Using PBEsol in GPAW, we determine at which biaxial strain in the (0001) plane the band gap of KCaCO3F (P-6m2) comes to 4.391 eV, within 0.003 eV. The crystal structures were relaxed beforehand with r2SCAN, a different method from the one used for the values here. The data set covers the settings -2, -1, 0, +1 and +2 % and no others.

Run one is made at 0 %. It gives 4.364 eV. The value is below the target. One run alone does not show the direction, so we try −1 % next and obtain 4.385 eV. The direction was right but the step too short. A run further on, at −2 %, gives 4.400 eV. For this case no setting is good enough. The target of 4.391 eV lies between the results for −2 % and −1 %, neighbours in the list of settings, and both miss it by more than the tolerance. −1 % comes closest, at 4.385 eV, and a straight line through the two results meets the target at about −1.4 %.